This search goes through 11 films that contain oxygen for an electron affinity of 2.88 eV, within 0.10 eV. PBE0@PBE calculations in GPAW treat one candidate at a time. Structures had been relaxed with PBEsol before these calculations.

Below is the band gap for each candidate, as found in earlier calculations.

```
candidate,crystal structure,film,band gap (eV)
HfO2(100),P4_2/nmc,10.7 Å,6.29
ZrHfO4(010),Pc,5.0 Å,5.94
SiGeN2O(100),P2_1,4.8 Å,4.86
LiAlO2(11-20),R-3m,5.6 Å,5.88
MgWO4(110),I4_1/amd,7.1 Å,6.28
In2Ge2O7(110),C2/m,15.7 Å,4.12
TaAgO3(11-20),R-3c,5.5 Å,4.53
ZnO(001),rock salt,6.4 Å,3.23
AlGaO3(10-11),R-3,8.1 Å,5.35
Al4GeO8(001),C2/m,15.1 Å,4.63
BeO(11-20),wurtzite,8.1 Å,8.33
```

Earlier results for films that contain oxygen suggest that a larger band gap usually comes with a smaller electron affinity. The search uses this.

AlGaO3(10-11) comes first. Its electron affinity is 3.67 eV.

Too high. Next comes MgWO4(110), with a larger band gap of 6.28 eV. Result: 2.51 eV.

The last two results, joined by a straight line, reach the target at a band gap of about 5.98 eV. Of those left, ZrHfO4(010) (5.94 eV) is closest. It gives 2.84 eV.

The result lies within the tolerance, so this is the crystal being sought.